**Locating the pressure at which BeO (wurtzite) reaches a target mean nearest-neighbour distance**

Search over pressure for BeO (wurtzite). Goal: mean nearest-neighbour distance 1.6301 Å ± 0.0010 Å. Each run uses PET-OMAD-S in UPET 0.3.1. The available settings are limited to 0, 3, 6 and 12 GPa.

First run, at 0 GPa: 1.6448 Å.

The last result was too high. Given that pressure usually brings the atoms closer together, 6 GPa is chosen next. It yields 1.6303 Å.

The result lies within tolerance. Total: two runs.